Target: a density of 5.298 g/cm³ within 0.010 g/cm³ for Ge (P6_3/mmc). Variable: biaxial strain in the (0001) plane. Calculations: PBE, GPAW. Restriction: the setting is limited to -3, -2, -1 and 0 %.

Run 1 (-2 %): 5.209 g/cm³. The value is too low. Given that stretching a crystal usually lowers its density, the appropriate next setting is -3 %. The run with -3 % gives 5.300 g/cm³. The result lies within the tolerance around the target 5.298 g/cm³. The search stops after two runs.